The volume per atom of ScAl2GaN4 (Pm) should come to 11.63 Å³, within 0.01 Å³. The strain along [010] under uniaxial stress that achieves this is sought with PBEsol in VASP 6.6.1. The available settings are 0, +0.75, +1.5 and +2.25 %, and nothing in between can be run.

Run one: +0.75 %, giving 11.60 Å³.

The value so far is too low. Since stretching a crystal usually gives it more volume, the next setting is +2.25 %. It gives 11.67 Å³.

From the last two runs, a linear estimate gives roughly +1.39 %. +1.5 % is the nearest setting on offer, and it yields 11.64 Å³.

Close enough to 11.63 Å³. The search stops after three runs.